Searching films that contain gallium for a given ionisation energy

Here the goal is an ionisation energy of 5.884 eV, to within 0.040 eV, among 11 films that contain gallium. I did the calculations one by one with PBEsol+D3(BJ) in GPAW 26.7.0. For the structures I used PBE relaxations done in advance, with a different method from the one used here.

Here is the band gap for each candidate, taken from earlier calculations:

| candidate | crystal structure | film | band gap (eV) |
|---|---|---|---|
| GaAgSe2(110) | I-42d | 8.6 Å | 1.270 |
| GaAlN2(11-20) | P3m1 | 6.3 Å | 2.195 |
| GaInSb2(11-20) | P3m1 | 9.1 Å | 0.926 |
| Al4GaP5(100) | I-4 | 17.4 Å | 0.893 |
| GaInN2(010) | Pmc2_1 | 17.7 Å | 0.418 |
| Ga3As2N(100) | Imm2 | 7.6 Å | 1.170 |
| Ga2InSb2As(11-20) | P3m1 | 8.8 Å | 0.740 |
| Ga2O3(0001) | R-3c | 4.5 Å | 2.235 |
| Al2Ga3As3P2(100) | Imm2 | 4.0 Å | 1.861 |
| GaInSbAs(11-20) | R3m | 6.6 Å | 0.335 |
| GaN(110) | zinc blende | 6.4 Å | 1.553 |

Earlier results for films that contain gallium suggest that the ionisation energy is mostly higher when the band gap is larger. That guided my choice.

1. I started with GaInSbAs(11-20), which gives 4.833 eV.
2. The value is too low, so GaN(110) is tried next for its larger band gap of 1.553 eV. It gives 5.886 eV.

This is the one, and the search ends here.